Calculations with rev-vdW-DF2, run in VASP 6.6.1, are made one candidate at a time to find which of 12 crystals of space group P3m1 reaches a density of 3.2 g/cm³, within 0.1 g/cm³.

For every candidate, the mean atomic mass is known in advance and given below.

<table>
<tr><th>candidate</th><th>mean atomic mass (u)</th></tr>
<tr><td>Hf2TeSeS2</td><td>104.61</td></tr>
<tr><td>Ga5In3Se6S2</td><td>76.94</td></tr>
<tr><td>Nb2Sn2SeS7</td><td>60.55</td></tr>
<tr><td>NbW3Se3S5</td><td>86.80</td></tr>
<tr><td>Ge2SnPbTe5</td><td>123.24</td></tr>
<tr><td>CdIBr</td><td>106.40</td></tr>
<tr><td>ZrGaIn7Se7</td><td>94.84</td></tr>
<tr><td>ZrMoTe2SeS</td><td>92.23</td></tr>
<tr><td>Zr2Si3Sn2C3</td><td>54.02</td></tr>
<tr><td>Al4Se3S</td><td>47.11</td></tr>
<tr><td>Cd2PI</td><td>95.67</td></tr>
<tr><td>V2W2Te5Se3</td><td>112.04</td></tr>
</table>

Within crystals of space group P3m1, those with a higher mean atomic mass have mostly shown a higher density in earlier results, and this guides the search.

The first candidate is ZrGaIn7Se7, and its density comes out as 5.5 g/cm³. Since the value is too high, we turn to Zr2Si3Sn2C3, with a lower mean atomic mass of 54.02 u. The result is 5.4 g/cm³. This is too high, so a crystal with a lower mean atomic mass is tried next: Al4Se3S, whose mean atomic mass is 47.11 u. It gives 3.2 g/cm³. That matches the target of 3.2 g/cm³, so this is the crystal that was sought.